**Finding a crystal with a given minimum direct gap among crystals that contain boron**

Among 9 crystals that contain boron, which one has a minimum direct gap of 0.98 eV, within 0.10 eV? To answer this, we calculate the minimum direct gap with WC in SIESTA 5.4.2, one candidate after another. The structures used here come from an earlier relaxation with PBE.

For every candidate, the mean atomic mass is already known. The table lists it.

```
candidate	structure	mean atomic mass (u)
Sr2MgB2O6	C2/m	28.8
Sc2Al3BN6	Cm	22.1
AlB5N6	P31m	13.8
Sc2Ga3BN6	Cm	32.8
Sc2In3BN6	Cm	44.1
YAlBN3	P2_1	28.1
Al2BAsN4	Pm	24.5
GaBP2	P3m1	35.6
Al3B3AsP5	Pmm2	28.6
```

Earlier results suggest a rule that holds for crystals that contain boron. Where the mean atomic mass is higher, the minimum direct gap is mostly smaller. We follow this rule in choosing candidates.

1. The first candidate is Sc2Ga3BN6. Its minimum direct gap comes out as 2.11 eV.
2. The result lies above the target. We therefore turn to a crystal with a higher mean atomic mass: GaBP2, at 35.6 u. Its value is 1.02 eV.

The search is complete after two runs. This is the crystal sought.